Runs with PBEsol in VASP are used to find the pressure at which ZrZn2 (cubic Laves) has a maximum zone-centre phonon frequency without LO shift of 285.1 cm⁻¹, to within 1.0 cm⁻¹. Calculations are available only at the following settings: 0, 2.5, 5 and 7.5 GPa.

The first run, at 0 GPa, gives 275.8 cm⁻¹. The search proceeds to 2.5 GPa and obtains 285.6 cm⁻¹. This follows from the first run, made at the edge of the range, having returned too low a value, which left only one side to explore. That is close enough to 285.1 cm⁻¹, and no further runs are made. In total two runs were needed.